Goal: find the share of In replaced by Al at which GaInAs2 (R3m) has a lattice parameter c of 19.7107 Å, within 0.0400 Å. We use PBEsol calculations in GPAW. The data set covers 0, 25, 50, 75 and 100 % and no other settings.

The search begins at 75 %, with a result of 19.8816 Å. Too high. A single run gives no direction, so we try 25 %. The result is 20.2488 Å. Drawing a straight line through the last two results puts the target near 98 %. The closest setting we can use is 100 %. The result is 19.6987 Å. That is within the tolerance. In total the search took three runs.